Out of 9 crystals of space group R3, which one has a minimum direct gap of 4.943 eV within 0.100 eV? Candidates are calculated one at a time with LDA in GPAW to answer this. The table below lists the mean nearest-neighbour distance for each candidate, taken from earlier calculations.

| candidate | mean nearest-neighbour distance (Å) |
|---|---|
| Zn4CdSnO6 | 1.979 |
| Si11Sn | 2.352 |
| Os4Si3Ge | 2.376 |
| Fe3RuC4 | 1.869 |
| MgSi2GeO6 | 1.802 |
| MgZnSi2O6 | 1.806 |
| Mg2HfTiO6 | 1.953 |
| AlGa2InS6 | 2.388 |
| MgZnSn2O6 | 2.008 |

Among crystals of space group R3, earlier results indicate that a larger mean nearest-neighbour distance usually goes with a smaller minimum direct gap. That trend is used to guide the search.

1. Starting with Mg2HfTiO6, the calculation gives 3.885 eV.
2. The result is too low, so a crystal whose mean nearest-neighbour distance is smaller comes next. That is MgZnSi2O6 (1.806 Å), which gives 5.009 eV.

This crystal fits the requirement, so no further candidates need to be checked.